## Lattice parameter b of H2C4SN (P2_1/c) as a function of pressure

A target lattice parameter b of 15.77 Å, with a tolerance of 0.01 Å, is set for H2C4SN (P2_1/c). The required pressure is located by calculations with r2SCAN+D4 in the unnamed plane-wave code. The available settings are limited to 0, 1.5, 3, 4.5 and 6 GPa.

The first run, at 4.5 GPa, gives 15.69 Å. Because pressure usually shortens the lattice parameters, and the value so far is too low, the search was moved to 3 GPa. A value of 15.77 Å was found. The result is close enough to 15.77 Å, so the search is ended. In total, two runs were made.